**Screening crystals that contain gallium for a given effective electron mass**

The aim is to find, among 14 crystals that contain gallium, one whose effective electron mass equals 0.43 mₑ within 0.01 mₑ. Candidates are calculated one at a time with PBE, using VASP. For each candidate, the band gap from earlier calculations is given below.

```
candidate      structure  band gap (eV)
ScGaO3               R32           3.65
GaBSbP               R3m           0.71
GaPO4                I-4           4.64
ScGa3In2N6            Cm           0.98
GaAlN2              R-3m           2.14
YGa2N3              Immm           0.78
Al3Ga2SbAs2P2         Cm           0.79
GaSbO4            P3_121           2.15
GaInP2            Pca2_1           0.98
GaAl3N4             P3m1           3.18
AlGaSe3               Cc           1.27
Al2Ga2As3N            C2           0.35
Al3GaIn2N6            P1           1.87
AlGaIn2N4          I-42m           0.65
```

Among crystals that contain gallium, a larger band gap mostly goes with a larger effective electron mass, according to earlier results. The search uses this trend.

GaBSbP is calculated first and gives an effective electron mass of 0.31 mₑ. Being below the target, the result calls for a larger band gap. The next candidate, Al3GaIn2N6 at 1.87 eV, gives 0.21 mₑ. Contrary to the rule of thumb, Al3GaIn2N6 moved the result away from the target. The band gap thus does not determine the outcome alone, and the search goes on. Since the result falls short of the target, the next candidate has a larger band gap. This is ScGaO3 (3.65 eV), which gives 0.43 mₑ. With a result matching 0.43 mₑ, this crystal is the one sought, identified after three runs.